Using WC in SIESTA 5.4.2, we calculate the Young's modulus of 12 crystals of space group R-3m, one at a time, until we find one at 88.7 GPa within 3.0 GPa. For each candidate, the mean nearest-neighbour distance is already known from earlier calculations. The values are collected in the following table.

\begin{tabular}{lr}
\hline
candidate & mean nearest-neighbour distance (Å) \\
\hline
RbYS2 & 2.883 \\
BaPbF6 & 2.196 \\
LiYS2 & 2.702 \\
ZnSnS2 & 2.638 \\
Mg3ZnO4 & 2.116 \\
NaSbSe2 & 2.930 \\
In2BrCl & 3.168 \\
KYS2 & 2.845 \\
LiSbSe2 & 2.810 \\
TiCuO2 & 1.910 \\
NaYS2 & 2.773 \\
Pb2SO & 2.711 \\
\hline
\end{tabular}

For crystals of space group R-3m, earlier results point to an opposite trend: a larger mean nearest-neighbour distance mostly means a lower Young's modulus. That trend guides our choice.

The search opens with In2BrCl, whose calculated Young's modulus is 16.4 GPa. We are too low, which points to a crystal with a smaller mean nearest-neighbour distance. With 2.711 Å, Pb2SO fits, and it gives 90.6 GPa. With that, this crystal meets the target of 88.7 GPa, and no further candidates need checking.